Finding the pressure that gives MgF2 (rutile) the wanted volume per atom

Here we search for the pressure that gives MgF2 (rutile) a volume per atom of 10.39 Å³, within 0.03 Å³. Each run is a calculation with PBEsol in Quantum ESPRESSO 7.5. Only the settings 0, 2, 4 and 6 GPa can be used for the runs, so we have to pick from this list.

The first run, at 4 GPa, gives 10.57 Å³. The current result is too high. We can use what we know, namely that pressure lowers the volume per atom, to pick 6 GPa as the next setting. It gives 10.39 Å³. This falls within the tolerance, so the search is finished.